### Worked exercise: screening crystals that contain yttrium for a given band gap

We searched among 8 crystals that contain yttrium for one with a band gap of 3.9 eV, within 0.2 eV, calculating the band gap of one candidate at a time with PBEsol in VASP.

Each candidate's mean nearest-neighbour distance had been calculated earlier. The values were as follows.

| candidate | mean nearest-neighbour distance (Å) |
|---|---|
| YCl3 (ReO3 type) | 2.6086 |
| YAl (CsCl type) | 3.0870 |
| Ca3Y3Sn2 (Pmmm) | 3.3781 |
| YVAl6 (Cmmm) | 2.7337 |
| Y2AgAuO4 (P-6m2) | 2.0787 |
| YAl2SiGe (P3m1) | 2.5909 |
| YScGa2N4 (P-42m) | 2.0355 |
| YAlO3 (R3) | 1.9850 |

For crystals that contain yttrium, earlier results indicated that a larger mean nearest-neighbour distance mostly went with a smaller band gap. We used this to choose among the candidates. For the first candidate, YAl2SiGe, the calculation gave 0.0 eV. Since the value was below the target, the search moved to a smaller mean nearest-neighbour distance with YScGa2N4, at 2.0355 Å, which gave 1.2 eV. The last value fell short of the target, so YAlO3, with its smaller mean nearest-neighbour distance of 1.9850 Å, was calculated next, giving 4.0 eV. This crystal met the target within the tolerance, and the search ended after three runs.